Using Quantum ESPRESSO with PBEsol, the search determines the biaxial strain in the (100) plane at which the density of GeSnO4 (I-4m2) equals 5.886 g/cm³, within a tolerance of 0.020 g/cm³. No runs can be made between the listed settings, which are -4.5, -3, -1.5 and 0 %.

Starting at 0 %, the workflow obtains 5.811 g/cm³.

The latest result is too low. The next setting is taken from the side indicated by the fact that stretching a crystal usually lowers its density, so the search proceeds to −1.5 %, where the value is 5.927 g/cm³.

The search ends without a setting that satisfies the tolerance. Its best result comes from −1.5 %, at 5.927 g/cm³. Since the target of 5.886 g/cm³ falls between the values for the adjacent settings −1.5 % and 0 %, a linear estimate between them puts the matching setting near −1.0 %.